This study searches among 13 crystals of four elements for one with a band gap of 2.07 eV, to within 0.20 eV, calculating candidates one by one with HSE06 in VASP 6.6.1. Structural relaxation was carried out in advance with PBEsol, and the values were calculated for those structures.

Each candidate's mean atomic mass, which is already available, is given in the table below.

| candidate | structure | mean atomic mass (u) |
|---|---|---|
| Hf2SiSnO8 | I-4m2 | 52.6 |
| HfTiPb2O6 | P2_1/c | 73.7 |
| YScSi2O7 | C2 | 27.5 |
| Li2Sb2Se3S | P1 | 65.8 |
| SrTi2SnO6 | P4/mmm | 39.8 |
| Sr2TiPbO6 | P4mm | 52.6 |
| La2TiCoS6 | Fm-3m | 57.7 |
| LiInSn2O6 | Pmm2 | 45.5 |
| ScPb2BiO6 | P4/mmm | 76.4 |
| AlGaInP3 | Pmm2 | 50.7 |
| Zr2SnPb3O9 | Pm | 71.1 |
| HfSnSO | P3m1 | 86.3 |
| Ba2CaBiN | P4/mmm | 107.5 |

The search is guided by a trend seen in earlier results for crystals of four elements, where a higher mean atomic mass mostly comes with a smaller band gap. We begin with Ba2CaBiN, for which the calculation gives 0.15 eV. The result lies below the target, so the next choice is ScPb2BiO6, with a lower mean atomic mass of 76.4 u. This gives 1.11 eV. A straight line through the last two results puts the target at a mean atomic mass of about 45.3 u. Of the candidates left, LiInSn2O6 (45.5 u) comes nearest, and it gave 2.44 eV. The value is above the target. The next candidate therefore has a higher mean atomic mass: AlGaInP3, at 50.7 u, gives 2.06 eV. The result falls within the tolerance, so this crystal is the one sought, found after four runs.